Calculations with PBEsol in VASP search 9 crystals of four elements for a minimum direct gap of 1.53 eV, within 0.05 eV. One candidate is calculated at a time.

For each candidate, the mean nearest-neighbour distance was calculated earlier. These values appear below.

| candidate | structure | mean nearest-neighbour distance (Å) |
|---|---|---|
| Be3Cd3SeS5 | Cm | 2.213 |
| TaCu3Se2S2 | Cmm2 | 2.343 |
| BaZrSeO2 | P4/mmm | 2.418 |
| Cs2LiBiCl6 | P4/mmm | 2.812 |
| AlGa2In2As5 | Imm2 | 2.500 |
| ScAlBi2O6 | R-3 | 2.034 |
| Rb2LiVS4 | Fddd | 2.483 |
| Ga4SiSnO10 | Amm2 | 1.871 |
| Y2AlGa3N6 | P3m1 | 2.181 |

In crystals of four elements, the mean nearest-neighbour distance and the minimum direct gap mostly move in opposite directions, as earlier results show. Those with a larger mean nearest-neighbour distance thus tend to have a smaller minimum direct gap. This guided the search.

First, ScAlBi2O6 is tried. It gives a minimum direct gap of 2.62 eV.

This exceeds the target. Rb2LiVS4 is chosen next, since its mean nearest-neighbour distance of 2.483 Å is larger. The result is 1.53 eV.

This is the crystal that was looked for. No further crystals were checked.